Among 11 crystals that contain carbon, we look for a minimum direct gap of 1.54 eV within 0.10 eV. Candidates are run one after another, with LDA in SIESTA. The structures were relaxed beforehand with PBEsol. The mean atomic mass of each candidate is already known:

\begin{tabular}{lrr}
\hline
candidate & structure & mean atomic mass (u) \\
\hline
Al4C3 & R-3m & 21 \\
HfC & zinc blende & 95 \\
AlInC3N6 & R3c & 24 \\
Si2PbC3 & P6\_3mc & 50 \\
SiGe5C6 & P31m & 39 \\
Na2SiSnCO7 & P2\_1/m & 26 \\
HfSiC2 & R3m & 58 \\
TiCO4 & P6\_3mc & 21 \\
Si3SnC4 & Amm2 & 31 \\
BC2N & P222\_1 & 12 \\
Si2C3 & C2/m & 18 \\
\hline
\end{tabular}

Earlier results for crystals that contain carbon show that a higher mean atomic mass mostly goes with a smaller minimum direct gap. This guides the choice.

We start with Na2SiSnCO7, which gives 3.13 eV.

The value is above the target. We move to a higher mean atomic mass and try HfSiC2 (58 u), which gives 1.16 eV.

The linear estimate is a mean atomic mass of about 52 u. The closest remaining candidate is Si2PbC3, at 50 u, which gives 1.49 eV.

This crystal is the one we were looking for.